Target: a refractive index of 2.34 within 0.02, among 12 crystals that contain hafnium. Each candidate is calculated in turn with PBE in VASP 6.6.1. Values of band gap for the candidates, taken from earlier calculations:

| candidate | structure | band gap (eV) |
|---|---|---|
| ZrHfSiO6 | P3m1 | 2.479 |
| Sr2ZrHfO6 | Amm2 | 3.560 |
| Sr2HfTiO6 | I4/m | 2.652 |
| MgHfO3 | R3c | 5.181 |
| ZrHfTi2O8 | Imm2 | 2.310 |
| MgHfO3 | R-3 | 5.078 |
| HfSi2O6 | C2 | 5.043 |
| Hf2TiGeO8 | Pmmm | 1.677 |
| Hf3Si3N8 | R3 | 2.758 |
| HfZnO3 | R3c | 3.403 |
| HfSnO4 | I4_1md | 2.070 |
| KLaHf2O6 | Fm-3m | 2.611 |

Among crystals that contain hafnium, those with a larger band gap have mostly had a lower refractive index in earlier results, and the choice of candidates follows this.

The search starts with Sr2ZrHfO6, whose refractive index comes out as 2.11.

Too low, hence a smaller band gap. ZrHfSiO6, at 2.479 eV, gives 2.35.

The value falls inside the tolerance, so the search stops with this crystal.